### A crystal with the wanted elastic constant C11 among crystals that contain platinum

Question: which of 11 crystals that contain platinum has an elastic constant C11 of 191.9 GPa, within 6.0 GPa? The elastic constant C11 is calculated for one candidate at a time, with PET-MAD-S 1.6 in UPET.

Listed here: volume per atom for every candidate, taken from earlier calculations.

```
candidate            volume per atom (Å³)
Ti4PdPt3Sn4 (P-43m)                  19.7
K4PdPt (R-3m)                        36.6
Zr3PtS8 (R-3m)                       22.9
CuPtIrRu (P3m1)                      13.9
NbPtMo2 (P4/mmm)                     16.0
YPt3 (Cu3Au type)                    17.3
LaYPt4Ge4 (P4mm)                     19.0
Al5Pt (I4/mcm)                       16.5
LaYPt4Si4 (P4mm)                     17.7
SrPt2 (cubic Laves)                  20.0
AlCuPt2 (I-4m2)                      14.1
```

Earlier results for crystals that contain platinum show that those with a larger volume per atom mostly have a lower elastic constant C11. This guides the choice.

First candidate: K4PdPt, with an elastic constant C11 of 26.3 GPa.

The result lies below the target. The next candidate therefore has a smaller volume per atom: Zr3PtS8, at 22.9 Å³, which gives 86.8 GPa.

To bring the value up, Al5Pt is chosen (volume per atom 16.5 Å³, smaller). Result: 206.5 GPa.

A straight line through the last two results puts the target at a volume per atom of about 17.3 Å³. Nearest among those left is YPt3 (17.3 Å³), which gives 231.4 GPa.

The rule of thumb fails for YPt3: its result lies further off. The volume per atom is only a rough guide. Since the value is too high, a crystal with a larger volume per atom is chosen next. This is Ti4PdPt3Sn4, with 19.7 Å³, and it gives 196.9 GPa.

Done after five runs. Ti4PdPt3Sn4 gives 196.9 GPa, close enough to 191.9 GPa.